To find a crystal with an elastic constant C12 of 22.9 GPa, within 0.7 GPa, among 8 crystals with the rock-salt structure, we calculate the elastic constant C12 of the candidates one by one, with PW91 in GPAW 26.7.0.

Before choosing, we list the mean nearest-neighbour distance of each candidate, which earlier calculations have already provided.

```
candidate  mean nearest-neighbour distance (Å)
NaH                                      2.413
SnS                                      2.916
SnSe                                     3.024
NaF                                      2.338
BiSe                                     3.078
SnTe                                     3.197
YSe                                      2.880
MgO                                      2.124
```

For crystals with the rock-salt structure, earlier results suggest that where the mean nearest-neighbour distance is larger, the elastic constant C12 is mostly lower. That points us toward the next candidate. First we calculate NaH and obtain 12.9 GPa. We are below the target, so we move to a smaller mean nearest-neighbour distance and take NaF (2.338 Å). The result is 22.9 GPa. The search is complete after two runs, since this crystal meets the requirement.